## Crystals that contain aluminium: looking for a given effective electron mass

Out of 10 crystals that contain aluminium, we want one whose effective electron mass comes to 0.368 mₑ, with a tolerance of 0.020 mₑ. The effective electron mass is computed with PBEsol in Quantum ESPRESSO 7.5, one candidate after another. Earlier calculations give the minimum direct gap for each of the candidates, as listed below.

```
candidate    structure  minimum direct gap (eV)
Al4InN5            R3m                    1.326
Al3Ga5As4P4        R3m                    0.936
La2AlInO6          R-3                    4.333
SrZrAl2O6        I-42m                    2.847
AlBPN             P3m1                    1.254
YAl2GaO6           R32                    2.690
Al3B3AsN5           Cm                    1.098
AlGa2In2P5        Imm2                    1.204
Al2SeS2           Imm2                    1.070
Al3GaSb3As          Cm                    0.368
```

For crystals that contain aluminium, earlier results suggest that the minimum direct gap and the effective electron mass rise together: a larger minimum direct gap mostly means a larger effective electron mass. The choice of candidate follows this rule.

The search begins with Al3Ga5As4P4. Its effective electron mass is 0.103 mₑ.

Since the result is too low, the next candidate should have a larger minimum direct gap. We take Al4InN5 (1.326 eV) and get 0.281 mₑ.

The value is below the target, so we go to a larger minimum direct gap. YAl2GaO6, with 2.690 eV, gives 0.363 mₑ.

That matches the target within the tolerance, and the search ends with this crystal.